**BaMg2Bi2 (P-3m1): adjusting share of Bi replaced by As to obtain a required volume per atom**

The volume per atom of BaMg2Bi2 (P-3m1) is to be brought to 26.5 Å³, within 0.4 Å³, by adjusting the share of Bi replaced by As. All runs use PBEsol in ABINIT. Only the settings 0, 25, 50, 75 and 100 % are accessible to the calculations.

The search begins at 75 %, which gives 28.2 Å³. This is too high. As a single run does not show which direction to take, a second run is made at 25 %. It gives 31.7 Å³.

The straight line through the previous two results meets the target at about 99 %. Taking the nearest available setting, 100 %, the value obtained is 26.5 Å³. This meets the target within the tolerance. The search concludes after three runs.